**Results of the transverse speed of sound search over crystals that contain iron**

To find which of 15 crystals that contain iron reaches a transverse speed of sound of 2.10 km/s (within 0.03 km/s), I calculated candidates one after the other using EAM in LAMMPS. Here is the mean nearest-neighbour distance for each candidate, taken from earlier calculations:

| candidate | structure | mean nearest-neighbour distance (Å) |
|---|---|---|
| FePd6Pt | Cmcm | 2.6926 |
| Fe3Co4Ni4Pt | Pmm2 | 2.4999 |
| Fe5Cu3 | I4/mmm | 2.5549 |
| Fe2NiPd | P3m1 | 2.5494 |
| FeCoNi2 | P-3m1 | 2.5038 |
| Fe3Co4Ni5 | P4/mmm | 2.5057 |
| Fe2Pd | C2/c | 2.5752 |
| Fe3Ni2Pt | Cmmm | 2.5023 |
| Fe2PdPt | Pmmm | 2.6178 |
| Fe5Co2Ni3 | P2/m | 2.5105 |
| Fe2Ni9Pt | P4/mmm | 2.4886 |
| FeCo3Ni | Cm | 2.5024 |
| FePd | R-3m | 2.6484 |
| Fe7Co | C2/m | 2.4688 |
| Fe3CoNi5Pt3 | Pmm2 | 2.5392 |

Among crystals that contain iron, a larger mean nearest-neighbour distance has mostly gone with a lower transverse speed of sound in earlier results. That steered which candidate I picked next.

The first candidate was Fe5Co2Ni3, and its transverse speed of sound came out as 2.38 km/s.

With the result too high, Fe2Pd came next because of its larger mean nearest-neighbour distance (2.5752 Å). It gave 2.18 km/s.

Drawing a straight line through the last two points suggests a mean nearest-neighbour distance of roughly 2.6011 Å. The closest remaining candidate is Fe2PdPt, at 2.6178 Å, which gave 2.09 km/s.

That puts it within the tolerance, so I stopped the search with this crystal.